Target: a lattice parameter a of 13.44 Å ± 0.02 Å for ZrO2 (C2/m), by adjusting the share of Zr replaced by Y. Calculations: PBE, VASP. Only the settings 0, 8.33, 12.5 and 25 % are available for runs.

At 0 %, the calculation gives 13.33 Å.

8.33 % is tried next and gives 13.43 Å. It was the only direction left, because the first run used an extreme setting and its value was too low. With this result inside the tolerance, the search is complete.